Selecting among crystals of space group P4/mmm that contain oxygen a crystal with a chosen minimum direct gap

In this example we ask which of 12 crystals of space group P4/mmm that contain oxygen has a minimum direct gap of 1.647 eV, within 0.080 eV. The minimum direct gap is calculated for one candidate at a time, using WC in SIESTA. We start from earlier calculations, which provide the formation energy of each candidate. The following table summarizes them.

\begin{tabular}{lr}
\hline
candidate & formation energy (eV/atom) \\
\hline
NaTi2BiO6 & -2.5685 \\
Ba2ZrTiO6 & -3.4456 \\
HfTiPb2O6 & -2.5443 \\
Ba2ZrHfO6 & -3.5476 \\
ZrTiPb2O6 & -2.5260 \\
Ba2ZrPbO6 & -2.6686 \\
YTaPb2O6 & -2.4182 \\
NaZr2BiO6 & -2.6333 \\
BaHf2PbO6 & -3.2153 \\
Ca2ZrSnO6 & -2.8144 \\
ZrHfPb2O6 & -2.6132 \\
NaHf2BiO6 & -2.7259 \\
\hline
\end{tabular}

It helps to know a trend seen in earlier results for crystals of space group P4/mmm that contain oxygen: a higher formation energy usually comes with a smaller minimum direct gap. We rely on this trend when picking candidates.

We begin with Ba2ZrTiO6. Its minimum direct gap comes out as 2.010 eV.

The result exceeds the target. Following the rule of thumb, we move to a higher formation energy and calculate BaHf2PbO6, whose formation energy is -3.2153 eV/atom. The result is 3.506 eV.

Here the rule of thumb fails: the result for BaHf2PbO6 is further from the target. The formation energy is a useful guide, but not a complete one. Since the value is too high, the next candidate should have a higher formation energy. We take YTaPb2O6 (-2.4182 eV/atom) and find 1.476 eV.

A linear estimate from the last two results suggests a formation energy of roughly -2.4853 eV/atom. Among those left, ZrTiPb2O6 is the nearest, at -2.5260 eV/atom. Its result is 1.649 eV.

This is the crystal we were looking for, and the search ends here after four runs.